Question: which of 10 crystals of space group Cmc2_1 that contain sulfur reaches a mean nearest-neighbour distance of 2.547 Å, within 0.007 Å? Candidates are taken one by one and calculated with Stillinger-Weber in LAMMPS 22 Jul 2025. Each candidate's mean atomic mass is known beforehand:

```
candidate	mean atomic mass (u)
ZnCd2S3	64.4
Cd2HgS3	86.9
CdHg2S3	101.6
CdHg2Se2S	117.3
Cd3Se2S	87.9
Zn2CdS3	56.6
Zn3Se2S	64.4
Zn2CdSeS2	64.4
Cd3TeS2	88.2
Zn3TeS2	64.6
```

For crystals of space group Cmc2_1 that contain sulfur, earlier results suggest that mean atomic mass and mean nearest-neighbour distance rise together: a higher mean atomic mass usually means a larger mean nearest-neighbour distance. This is how the candidates are chosen. The search begins with Zn2CdS3, whose mean nearest-neighbour distance is 2.376 Å. That is below the target, so the next candidate has a higher mean atomic mass: CdHg2S3, at 101.6 u. It gives 2.530 Å. The value falls short, so the next choice is CdHg2Se2S, with a higher mean atomic mass of 117.3 u. It comes out at 2.565 Å. After three runs, the search ends without a match. The results so far, together with the rule that guided the search, place the wanted mean atomic mass between 101.6 u and 117.3 u, but none of the untried candidates falls in that range. The closest result was that of CdHg2S3, at 2.530 Å.